Our question is which of 10 crystals of space group Pbca has a formation energy equal to -1.87 eV/atom, within a tolerance of 0.10 eV/atom. We answer it by calculating one candidate at a time, with PBEsol in the unnamed plane-wave code.

Before we begin, it is helpful to see the volume per atom of each candidate. The values in the table come from earlier calculations.

| candidate | volume per atom (Å³) |
|---|---|
| SnO2 | 12.729 |
| NbO2 | 10.598 |
| NbAs2O6 | 13.290 |
| TiO2 | 10.636 |
| NbSb2O6 | 13.616 |
| VO2 | 9.951 |
| ZnSb | 23.758 |
| NbP2O6 | 12.986 |
| AuSn2 | 24.002 |
| NbBi2O6 | 13.467 |

For crystals of space group Pbca, earlier results suggest a simple rule: where the volume per atom is larger, the formation energy is mostly higher as well. We let this rule guide the search.

We begin with TiO2. Its formation energy comes out as -3.13 eV/atom. The result lies below the target. We therefore turn to NbSb2O6, which has a larger volume per atom of 13.616 Å³, and obtain -1.79 eV/atom. With this result we have found the crystal we were looking for, and no further candidates need to be examined.